To find the biaxial strain in the (001) plane that brings the density of Zr2NiPtSi4 (Pm) to 7.48 g/cm³ (within 0.01 g/cm³), I ran a series of PBE calculations in CP2K. I can only run the calculations at -2, -1, 0, +1 and +2 %, so the answer has to come from one of those settings.

My first run was at +2 %, which gives 7.30 g/cm³. So far the value is too low. We know that stretching a crystal usually lowers its density, so the next setting I tried was 0 %. It gave 7.44 g/cm³. The straight line through the last two results hits the target around -0.6 %. The closest setting is -1 %, and that gives 7.51 g/cm³. Neither -1 % nor 0 % is within the tolerance, although 7.48 g/cm³ lies between their results and there is no setting in between. -1 % is the closest, giving 7.51 g/cm³. Linear interpolation gives about -0.6 % for the target.